Tuning the lattice parameter c of Hf3GeO8 (Cmmm) by pressure

This search determines the pressure that brings the lattice parameter c of Hf3GeO8 (Cmmm) to 3.475 Å, within 0.002 Å. Calculations use r2SCAN and are performed in VASP. Runs are available only at the following settings: 0, 3, 6, 9 and 12 GPa.

At 6 GPa, the calculated value is 3.484 Å.

As pressure usually shortens the lattice parameters, a value that is too high indicates on which side to continue. The next run uses 9 GPa and yields 3.474 Å. The result agrees with the target of 3.475 Å within the tolerance. The search is complete after two runs.